We screen 11 crystals of two elements for a shear modulus of 51 GPa, allowing 6 GPa, with sequential PBEsol calculations in VASP.

The table below gives the mean nearest-neighbour distance of every candidate from earlier calculations.

| candidate | mean nearest-neighbour distance (Å) |
|---|---|
| AgI (rock salt) | 2.99 |
| HfAl3 (I4/mmm) | 2.81 |
| Ca3Bi2 (P-3m1) | 3.20 |
| Li2O (antifluorite) | 1.99 |
| SiC (R-3m) | 1.75 |
| MgPd (R-3m) | 2.70 |
| LiPt5 (P6/mmm) | 2.69 |
| WB4 (Immm) | 1.87 |
| GeSe (R3m) | 2.67 |
| CsCl (P6_3/mmc) | 3.37 |
| Ti2N (P-31m) | 2.07 |

The choice of candidates follows a trend seen in earlier results for crystals of two elements. In these, a larger mean nearest-neighbour distance usually comes with a lower shear modulus.

For SiC, the first candidate, the calculation gives 160 GPa.

The result lies above the target, which points to GeSe with its larger mean nearest-neighbour distance of 2.67 Å. It yields 34 GPa.

The result lies below the target, which points to Ti2N with its smaller mean nearest-neighbour distance of 2.07 Å. It yields 105 GPa.

The search does not yield a crystal. By the guiding rule and the computed results, a suitable crystal has a mean nearest-neighbour distance above 2.07 Å and below 2.67 Å. None of the candidates left untried meets this condition. The nearest value among the results belongs to GeSe and amounts to 34 GPa.